The question here is which biaxial strain in the (001) plane gives In3Cu2Au2Sn (Pmm2) a density of 10.03 g/cm³, within 0.01 g/cm³. We calculate the density with PBE, using the unnamed plane-wave code. For this question, the available settings are -0.5, 0, +0.5 and +1 %, and we cannot compute any values in between.

At +1 %, our first run yields 9.96 g/cm³. The current value is too low, and stretching a crystal usually lowers its density. The next setting is therefore 0 %. It returns 10.06 g/cm³. A straight line through the last two runs reaches the target at about +0.30 %. The nearest available setting is +0.5 %, which gives 10.01 g/cm³. Settings 0 % and +0.5 % sit next to each other, and their results enclose 10.03 g/cm³. Neither one is close enough, so the search ends without a match. The nearest result comes from +0.5 % (10.01 g/cm³). Interpolating linearly between them gives about +0.30 %.